The task is to find, among 13 crystals of two elements, a crystal whose density is 10.8 g/cm³ within 0.3 g/cm³. Each candidate is computed in turn with PBE in the unnamed code. The table gives the known mean atomic mass of the candidates.

\begin{tabular}{lrr}
\hline
candidate & structure & mean atomic mass (u) \\
\hline
MgB2 & R-3m & 15 \\
ZrSi7 & Fm-3m & 36 \\
Cs2Mg & antifluorite & 97 \\
Ru2S3 & P-6m2 & 60 \\
KRu & P4/mmm & 70 \\
ZrB3 & I4/mmm & 31 \\
AgOs2 & I4/mmm & 163 \\
W2Se3 & P-3m1 & 121 \\
Pd4B & P4/mmm & 87 \\
GaN & P-3m1 & 42 \\
Be3Se4 & P-4m2 & 49 \\
Al4O & P6/mmm & 25 \\
Be3Al5 & P4/mmm & 20 \\
\hline
\end{tabular}

For crystals of two elements, a higher mean atomic mass mostly goes with a higher density, as earlier results show. We use this to choose. For Al4O, the first candidate, the result is 2.2 g/cm³. Too low, then. Next is W2Se3, whose mean atomic mass of 121 u is higher, and it yields 8.4 g/cm³. By a straight line through the two latest results, the target lies near a mean atomic mass of 158 u. Trying AgOs2 (163 u) gives 14.9 g/cm³. In this exercise the search finds no crystal. The results so far, read with the guiding rule, narrow the mean atomic mass of the wanted crystal to the range from 121 u to 163 u. No untried candidate has a value in that range. The best result, 8.4 g/cm³, belongs to W2Se3.